# Determination of the shear strain between [001] and [100] that yields a prescribed mean nearest-neighbour distance in Si3Ge (Pmc2_1)

Calculations with r2SCAN in VASP 6.6.1 are used to find the shear strain between [001] and [100] for which Si3Ge (Pmc2_1) attains a mean nearest-neighbour distance of 2.3523 Å, to within 0.0008 Å. The settings considered here are restricted to 0, +2.25, +4.5 and +6.75 %.

The first run, at 0 %, yields 2.3609 Å. Since the result at the outermost setting already exceeded the target, only settings on one side were left. The calculation was then repeated with +4.5 %, which gave 2.3541 Å.

The previous step fell short in the right direction. The next run is therefore made at +6.75 %, giving 2.3502 Å. No setting was found that meets the target. The results for +4.5 % and +6.75 %, which are adjacent, enclose 2.3523 Å, yet both lie outside the tolerance. The nearest value, 2.3541 Å, is obtained with +4.5 %, and a straight line between the two results reaches the target at roughly +5.5 %.